For LaTaO4 (Pbca), the volume per atom is to be brought to 13.41 Å³, within 0.03 Å³, by choice of biaxial strain in the (001) plane. Each run is a calculation with PBEsol in the unnamed plane-wave code. The calculations are restricted to the settings -2.4, -1.2, 0, +1.2 and +2.4 %.

A first calculation at -1.2 % returns 13.52 Å³. The current result is too high. It is known that stretching a crystal usually gives it more volume. The search therefore moves to -2.4 %, which yields 13.39 Å³. This meets the target 13.41 Å³ within the tolerance. The search ends, having taken two runs.